Among 15 films that contain rhodium, one is sought whose maximum atomic spin moment equals 1.819 μB to within 0.100 μB. Calculations with PBEsol in GPAW 26.7.0 are made for a single candidate at a time.

The density of states near the Fermi level of each candidate is known from earlier calculations and is listed below.

| candidate | crystal structure | film | DOS within 0.2 eV of the Fermi level (states/eV per atom) |
|---|---|---|---|
| Co2Rh(10-10) | P-3m1 | 6.7 Å | 1.34 |
| NiRh4(110) | – | 13 Å, Ni at the surface | 1.54 |
| VRh2Sn(100) | I4/mmm | 4.0 Å | 0.95 |
| K2RhF6(10-10) | P-3m1 | 9.9 Å | 0.82 |
| Co2PdRh(001) | – | 9 Å, Rh at the surface | 1.26 |
| Ti5Al3Rh2(110) | – | 10 Å, Rh at the surface | 1.03 |
| FeRh(110) | CsCl type | 4.2 Å | 0.85 |
| MnRh2Ge(110) | Heusler | 8.5 Å | 0.59 |
| TiFeRh2(110) | – | 8 Å, Ti at the surface | 1.02 |
| Co4Rh(010) | Immm | 7.0 Å | 1.29 |
| MgFeRh2(110) | – | 8 Å, Mg at the surface | 0.76 |
| MnRh(110) | CsCl type | 8.5 Å | 1.05 |
| MnFeRh2(110) | – | 8 Å, Fe at the surface | 1.06 |
| MnRh2Sn(110) | Heusler | 6.6 Å | 0.73 |
| Ni2Cu2Rh(001) | – | 12 Å, Rh at the surface | 1.22 |

In earlier work on films that contain rhodium, those with a higher density of states near the Fermi level were mostly found to have a smaller maximum atomic spin moment. Candidates are picked with this in mind.

A first calculation, for NiRh4(110), returns 0.521 μB. This is too low, so a crystal with a lower density of states near the Fermi level comes next: Co4Rh(010), whose density of states near the Fermi level is 1.29 states/eV per atom. It gives 1.846 μB. This is the crystal that was sought, and the search ends here.